# Matching a wanted minimum direct gap within crystals that contain sulfur

Which of 12 crystals that contain sulfur has a minimum direct gap of 0.67 eV, within 0.04 eV? The minimum direct gap is calculated for one candidate at a time with PBEsol in GPAW. The following table gives the formation energy of the candidates, as obtained in earlier calculations.

```
candidate    structure  formation energy (eV/atom)
Mg3Cd5SeS7        P3m1                     -0.9207
ZnBeS2          P6_3mc                     -0.9200
Na2HgSnSe3S         Cm                     -0.6145
Pb2TeS            R-3m                     -0.4416
AlBiS3          P2_1/m                     -0.7299
NaLiS2            P3m1                     -0.8777
ZnCd3Se2S2          Cm                     -0.6245
MgS2              R-3m                     -0.8893
YGaCu2S4           I-4                     -0.9074
Cd3TeSeS          Imm2                     -0.5065
In2Sb2Te3S3         Cm                     -0.2436
KIrS2            P-3m1                     -0.7715
```

In earlier results for crystals that contain sulfur, the minimum direct gap mostly falls as the formation energy rises, so that a higher formation energy goes with a smaller minimum direct gap. The candidates are chosen accordingly.

For the first candidate, KIrS2, the calculation gives 1.36 eV. The result is above the target. The search therefore moves to a crystal with a higher formation energy, Cd3TeSeS (-0.5065 eV/atom), which gives 0.46 eV. By a straight line through the two latest results, the target lies near a formation energy of -0.5683 eV/atom. So next is Na2HgSnSe3S, at -0.6145 eV/atom: 0.66 eV. This crystal is the one that was looked for, so the search ends here.